## The pressure at which La2MgBiO6 (R-3) reaches a given lattice parameter a

The target is a lattice parameter a of 5.862 Å for La2MgBiO6 (R-3), within 0.006 Å. The setting to vary is the pressure. Each run uses r2SCAN in VASP. Runs are possible only at 0, 4, 8 and 12 GPa.

Start at 0 GPa. The result is 5.913 Å.

So far the value is too high. Since pressure usually shortens the lattice parameters, we move to 4 GPa. The result is 5.865 Å.

The value lies within the tolerance, so we stop.